Setting the work function of Zr2CN (P4/nmm) through adjustment of the thickness of a film with (100) faces

The question addressed here is which thickness of a film with (100) faces gives Zr2CN (P4/nmm) a work function of 3.097 eV, to within 0.008 eV. Runs are carried out with PBEsol in Quantum ESPRESSO 7.5. It should be borne in mind that the workflow permits runs at 4.9, 6.5, 8.2 and 9.8 Å alone.

Run one is made at 8.2 Å and gives 3.043 eV. Too low so far. A second run, needed to establish the direction, is made at 4.9 Å and returns 3.181 eV.

The runs at 4.9 Å and 8.2 Å now bracket the target. A run at the intermediate setting 6.5 Å gives 3.094 eV. With this the target of 3.097 eV is met to within tolerance, and no further runs are needed.

All runs discussed in this section are collected in the table below, in chronological order.

```
thickness (Å)  work function (eV)
8.2                         3.043
4.9                         3.181
6.5                         3.094
```